Search among films with (110) faces for a target electron affinity

This search runs through 11 films with (110) faces one at a time, calculating the electron affinity with HSE06@PBE in GPAW, until one gives 2.55 eV within 0.10 eV. Before these calculations, all structures had been relaxed with PBEsol.

The table lists the band gap of every candidate, taken from earlier calculations.

```
candidate     crystal structure                    film  band gap (eV)
Ga2SbAs(110)                  –  8 Å, Sb at the surface          1.086
SiGe(110)           zinc blende        13.8 Å, H-capped          1.507
CsBrF(110)               I4/mmm                   9.1 Å          3.936
InAlSb2(110)              I-42d                   9.0 Å          1.274
ZnSe(110)           zinc blende                  10.0 Å          2.806
CsI(110)              rock salt                   8.1 Å          4.195
In2SbAs(110)                  –  9 Å, As at the surface          1.080
AlAs(110)           zinc blende                   6.0 Å          0.877
Zn2GeO4(110)              I-42d                   5.0 Å          4.128
KF(110)               rock salt                   7.5 Å          6.664
Sn2IF3(110)                Cmcm                   4.1 Å          3.556
```

Earlier results for films with (110) faces show that those with a larger band gap mostly have a smaller electron affinity. This guides the choice of candidates.

The calculation for In2SbAs(110) comes first and yields 3.88 eV. This is too high, so the next candidate has a larger band gap: ZnSe(110), with 2.806 eV. It gives 3.53 eV. Above target, so the next candidate is CsI(110), with a larger band gap of 4.195 eV. It gives 1.47 eV. Fitting a straight line to the last two points places the target near a band gap of 3.467 eV. Sn2IF3(110), with 3.556 eV, is nearest among those left and yields 2.57 eV. The search ends with this crystal.